Matching a desired volume per atom within crystals that contain oxygen

Which of 10 crystals that contain oxygen has a volume per atom of 10.206 Å³, within 0.200 Å³? To answer this, the volume per atom is calculated candidate by candidate at the optB88-vdW level using SIESTA.

Known values of the mean atomic mass for all candidates are summarised as follows.

| candidate | mean atomic mass (u) |
|---|---|
| BaZnSO (Cmcm) | 62.69 |
| Li8SO3 (Pm-3m) | 11.30 |
| LaScIn2O6 (R3) | 50.95 |
| MgZnO2 (Cm) | 30.42 |
| LaAlO3 (I4/mcm) | 42.78 |
| LaYO3 (C2/m) | 55.16 |
| Sr2HfTiO6 (C2/m) | 49.76 |
| Ba2TiSnO6 (P4mm) | 53.72 |
| FeO (P4_2/mmc) | 35.92 |
| HfTa2WO8 (P-1) | 71.02 |

Earlier results for crystals that contain oxygen indicate that those with a higher mean atomic mass mostly also have a larger volume per atom, and this trend guides the choice of candidates.

The search starts with LaScIn2O6, yielding 13.802 Å³. With the value too high, a lower mean atomic mass is sought, and MgZnO2 (30.42 u) is selected. It returns 12.265 Å³. Since the result lies above the target, the next candidate should have a lower mean atomic mass. The choice is Li8SO3 (11.30 u), giving 10.257 Å³. Agreement with 10.206 Å³ is achieved within the tolerance, identifying this crystal as the one sought.